This search finds the pressure for which the elastic constant C11 of SiC (zinc blende) equals 417.1 GPa within 4.0 GPa. Calculations: PBEsol, Quantum ESPRESSO 7.5. Calculations exist for 0, 5, 10 and 15 GPa and for no other settings.

We start at 0 GPa. The result is 389.6 GPa. The first run used an end setting and gave a value that was too low. Only settings on one side remain. The next is 10 GPa, which gives 427.7 GPa.

A linear estimate from the last two runs points to about 7.2 GPa. We run the nearest setting, 5 GPa, and get 409.1 GPa. Neighbouring settings 5 GPa and 10 GPa bracket the target of 417.1 GPa. Neither result is close enough. The nearer one is 5 GPa, with 409.1 GPa. A straight line between them meets the target at about 7.2 GPa.